# Identifying a crystal with a required formation energy among crystals that contain chromium

We sought, among 12 crystals that contain chromium, a crystal with a formation energy of -0.32 eV/atom, within 0.06 eV/atom. The formation energy was calculated for one candidate at a time with PBE in VASP. Each candidate's mean nearest-neighbour distance is already known from earlier calculations, and the values are tabulated as follows.

```
candidate           mean nearest-neighbour distance (Å)
Cr3P (I-42m)                                     2.2961
MgCr4S8 (R3m)                                    2.3845
Cr2CdSe4 (spinel)                                2.5705
Ti3CrFe4S8 (P-3m1)                               2.4248
CrAuSe2 (P-3m1)                                  2.6627
TiCrH (Amm2)                                     1.8467
CrAu4 (I4/m)                                     2.8777
CrInO3 (Pna2_1)                                  2.0279
Hf3CrC2N2 (P4mm)                                 2.1684
CrCuGe2O6 (R3)                                   1.9244
Ta3CrN4 (R-3m)                                   2.1670
Cr6CoCu (P-6m2)                                  2.4780
```

The choice of the next candidate draws on earlier results for crystals that contain chromium, in which a larger mean nearest-neighbour distance was mostly accompanied by a higher formation energy.

For Cr6CoCu, taken first, the result is 0.29 eV/atom.

This is too high, so a crystal with a smaller mean nearest-neighbour distance was chosen next: Ta3CrN4, with a mean nearest-neighbour distance of 2.1670 Å. It gives -0.74 eV/atom.

The last two results, connected by a straight line, point to a mean nearest-neighbour distance of around 2.2938 Å. Of those remaining, Cr3P lies nearest at 2.2961 Å and yields -0.34 eV/atom.

The target of -0.32 eV/atom is met by Cr3P, at -0.34 eV/atom, after three runs in total.